**Formation energy among crystals of four elements**

Which of 11 crystals of four elements has a formation energy of −2.8432 eV/atom, within 0.0700 eV/atom? Candidates are calculated one after another with LDA in CP2K.

Earlier calculations give the volume per atom of each candidate, as listed below.

| candidate | structure | volume per atom (Å³) |
|---|---|---|
| ZnAlGaSe4 | I-4 | 22.922 |
| Y2ScAlN4 | P2/m | 11.782 |
| Ga3BiSbP | P3m1 | 25.872 |
| GaIn4BSb6 | Cm | 29.682 |
| Al6AsP2N3 | P31m | 14.877 |
| ZnSnTeSe | P4/mmm | 24.109 |
| MgAlGaO4 | Imma | 9.803 |
| MgZn2CdO4 | P3m1 | 12.567 |
| ZrSnTe2S2 | P3m1 | 25.413 |
| AlBiSb2Te6 | R3m | 30.347 |
| MgCdHgSe3 | P3m1 | 27.191 |

Within crystals of four elements, earlier results link a larger volume per atom to a higher formation energy in most cases, which guides the choice of candidates. For ZnSnTeSe, the first candidate, the calculation gives −0.2381 eV/atom. Since the result exceeds the target, MgAlGaO4 follows, its volume per atom being smaller at 9.803 Å³. The result is −2.8164 eV/atom. With this result, the crystal sought has been found, and the search stops after two runs.